Calculations with PBE+D3 in VASP were used to establish the biaxial strain in the (0001) plane at which GaInN2 (R-3m) attained a mean nearest-neighbour distance of 2.1818 Å, with a tolerance of 0.0020 Å. The grid of settings comprised -3, -2, -1 and 0 % only.

Starting at -3 %, we obtained 2.1654 Å. Because stretching a crystal usually moves its atoms apart, and the result up to that point was too low, -1 % was chosen next. It gave 2.1897 Å.

According to a linear estimate based on the last two runs, the target lay at about -1.7 %. The next run was therefore made at -2 %, giving 2.1774 Å. No available setting reproduced the target of 2.1818 Å within the tolerance. It lay between the results for the neighbouring settings -2 % and -1 %. The better of these was -2 %, with 2.1774 Å, and a straight line through both results crossed the target at approximately -1.6 %.

The following table summarizes every run carried out for this section, in chronological order.

| strain (%) | mean nearest-neighbour distance (Å) |
|---|---|
| -3 | 2.1654 |
| -1 | 2.1897 |
| -2 | 2.1774 |